Question: which share of Zn replaced by Mg brings the Poisson's ratio of ZnO (rock salt) to 0.2535, within 0.0080? Method: MACE-MPA-0 in MACE. No setting other than 0, 25, 50, 75 and 100 % is open for a run.

At 25 %, the first result is 0.3091. The result is too high. With only one point, the direction is unknown. A second run at 0 % gives 0.3365. The next setting comes from a straight line through the last two runs, which gives about 76 %. The nearest available choice is 75 %. The run there gives 0.2369. The results at 25 % and 75 % bracket the target. 50 % lies between them and is tried next. The result is 0.2757. 50 % and 75 % are neighbouring settings. The target of 0.2535 lies between their results. Neither result is within the tolerance. The closer one is 75 %, with 0.2369. A straight line between the two results reaches 0.2535 at about 64 %.